Finding a chosen maximum zone-centre phonon frequency without LO shift among crystals that contain aluminium

The target is a maximum zone-centre phonon frequency without LO shift of 310.9 cm⁻¹, within 20.0 cm⁻¹. There are 9 crystals that contain aluminium to choose from. Candidates are calculated one by one, using MACE-MPA-0+D3(BJ) in MACE. For each candidate, the mean atomic mass is known in advance. It is shown below.

```
candidate           mean atomic mass (u)
Al2InSbAs2 (Cm)                       73
Li2LaAlO4 (C2/m)                      30
Al2GaInSb4 (P-42m)                    91
LuYAl2O6 (I-42m)                      41
AlGa4P5 (I-4m2)                       46
Al2GaInSe6 (R3)                       71
ScAl2GaN4 (P4mm)                      28
Al2PN (P-6m2)                         25
AlGaInSb3 (P3m1)                      96
```

Earlier results cover crystals that contain aluminium. In them, the maximum zone-centre phonon frequency without LO shift is mostly lower where the mean atomic mass is higher. This helps decide which candidate to try.

1. The first calculation is for LuYAl2O6. It gives a maximum zone-centre phonon frequency without LO shift of 812.7 cm⁻¹.
2. The result is above the target. A crystal with a higher mean atomic mass is needed. AlGaInSb3 has a mean atomic mass of 96 u, and it gives 300.4 cm⁻¹.

The value lies within the tolerance. The crystal we wanted has been found.